The formation energy of crystals of space group R3: locating a crystal with a wanted value

The task is to find which of 15 crystals of space group R3 has a formation energy of −2.72 eV/atom, within 0.10 eV/atom. For this, the formation energy of one candidate after another is calculated with PBEsol, using GPAW 26.7.0.

From earlier calculations, the volume per atom is already available for every candidate. These values are shown below.

| candidate | volume per atom (Å³) |
|---|---|
| ScAlGaBiO6 | 10.954 |
| Zn5CdO6 | 12.415 |
| ScFe2RuO6 | 10.399 |
| Al2FeBiO6 | 10.258 |
| MgTiAs2S6 | 20.449 |
| Cd2WGeO6 | 13.368 |
| GaAu4Pb | 19.611 |
| Zr3Nb3SnSb | 19.595 |
| Cd2GePbO6 | 12.059 |
| Ta3V3GaGe | 15.132 |
| Al3InO6 | 9.535 |
| Mg2TiGeO6 | 10.049 |
| Ru4GeSn3 | 16.184 |
| HfAl2SnO6 | 10.669 |
| BaSrLaRuO6 | 14.991 |

Earlier results for crystals of space group R3 show that those with a larger volume per atom mostly have a higher formation energy. This is used to guide the choice of the next candidate.

The first candidate is ScAlGaBiO6, for which a formation energy of −2.39 eV/atom is obtained.

A smaller volume per atom should bring the value down, so Al3InO6 is chosen, with 9.535 Å³. Its result is −2.66 eV/atom.

This result lies within the tolerance, and the search among the crystals is stopped here after two runs.